### Finding a crystal with a chosen band gap among crystals of space group R-3

Among 15 crystals of space group R-3, we want one whose band gap comes to 2.50 eV, within 0.20 eV. The calculations use r2SCAN in VASP, one candidate at a time. Before these calculations, the crystal structures had been relaxed with a different method, PBEsol.

Here is the mean atomic mass of each candidate, which is already known:

```
candidate  mean atomic mass (u)
ScInO3                    41.55
Ba2TaBiO6                 76.06
In6TeO12                  53.08
Y2TeO6                    44.60
TiZnI6                   109.33
Sc2O3                     27.58
AgSbO3                    55.53
La2AlFeO6                 45.66
MgMn4S6                   39.67
NbBiH2O6                  39.99
MgZrB2O6                  23.31
HfWH2O6                   46.03
Ir3WO8                    74.04
GePbB2O6                  39.74
AsTe3H                    91.75
```

For crystals of space group R-3, a higher mean atomic mass mostly goes with a smaller band gap, as earlier results show. That helps us decide which candidate to try. We begin with Y2TeO6, and the result is 3.63 eV. That is too high, so next we try a crystal with a higher mean atomic mass: AgSbO3, whose mean atomic mass is 55.53 u. It gives 0.36 eV. If we draw a straight line through the last two results, the target falls at a mean atomic mass of about 48.38 u. The closest remaining candidate is HfWH2O6 (46.03 u), which gives 2.50 eV. This is the one we were after, with the target of 2.50 eV met, and the search ends after three runs.